In this exercise, we search 10 films with (11-20) faces that contain arsenic for one with an ionisation energy of 5.229 eV, to within 0.020 eV. Each candidate is calculated separately with PBEsol in Quantum ESPRESSO 7.5.

From earlier calculations we already know the band gap of every candidate. Here they are:

```
candidate,crystal structure,film,band gap (eV)
CaAlAs(11-20),P3m1,5.9 Å,0.287
ZnAlAsSe(11-20),R3m,6.0 Å,0.973
GaIn4As5(11-20),R3m,8.5 Å,0.890
SrAs2O6(11-20),P-31m,4.9 Å,3.199
In3As2P(11-20),P3m1,4.3 Å,1.591
Al4GaSb2As3(11-20),R3m,8.3 Å,0.801
AlIn4As5(11-20),R3m,4.2 Å,1.572
Al3In2As5(11-20),R3m,6.2 Å,0.306
AlGa4AsP4(11-20),R3m,5.8 Å,0.303
AlGa3As3P(11-20),R3m,4.0 Å,1.651
```

We pick candidates with one trend in mind. In earlier results for films with (11-20) faces that contain arsenic, a larger band gap mostly came with a higher ionisation energy.

Starting with Al4GaSb2As3(11-20), we get an ionisation energy of 5.059 eV.

Too low. Next is GaIn4As5(11-20), whose band gap is larger, at 0.890 eV. Its result is 4.934 eV.

This goes against the rule of thumb: GaIn4As5(11-20) takes us further from the target. Clearly the band gap is not the only factor, and the search goes on. Since we are below the target, we move to a larger band gap and try AlIn4As5(11-20), with a band gap of 1.572 eV. This gives 5.235 eV.

This lies within the tolerance of the target, so we have found our crystal.